## Finding the share of C replaced by B at which HgRu3C (Pm-3m) reaches a wanted lattice parameter a

For HgRu3C (Pm-3m), we ask which share of C replaced by B gives a lattice parameter a of 5.828 Å, with a tolerance of 0.003 Å, and answer it with PBE runs in VASP. Runs can be performed at 0, 33.3, 66.7 and 100 %, but not at any intermediate setting.

At 0 %, the first result is 5.805 Å. The first run used an end setting of the range and gave a value that is too low, so only settings on one side remain. We therefore continue with 66.7 %, which gives 5.845 Å. A straight line through the last two runs reaches the target at about 38 %. The nearest available setting, 33.3 %, gives 5.827 Å. This is within the tolerance, so the search ends here after three runs.